Searching crystals that contain sodium for a desired minimum direct gap

Using GLLB-SC in GPAW, we went through 10 crystals that contain sodium one candidate at a time, looking for one with a minimum direct gap of 6.823 eV, within 0.200 eV. Structural relaxation was carried out separately, with r2SCAN, ahead of these calculations.

The mean atomic mass is already known for every candidate and is listed below.

```
candidate	structure	mean atomic mass (u)
NaAuRe2O8	I-4	60
Na2TaNbO6	Fm-3m	42
Na4Br3Cl	Pm-3m	46
Cs2NaYCl6	Fm-3m	59
Na2GeO3	Cmc2_1	28
Na3InF6	Fm-3m	30
NaReO4	I4_1/a	46
NaI	rock salt	75
NaGaTe2	I-42d	87
Na4Ag4Te2SeS	I4mm	74
```

Among crystals that contain sodium, a higher mean atomic mass has mostly gone together with a smaller minimum direct gap in earlier results. This trend guides which candidate we try next.

For Cs2NaYCl6, the first candidate, we obtain 8.720 eV. Being above the target, this calls for a candidate with a higher mean atomic mass. NaI, at 75 u, gives 6.708 eV. The result falls within the tolerance, so this is the crystal the search was after.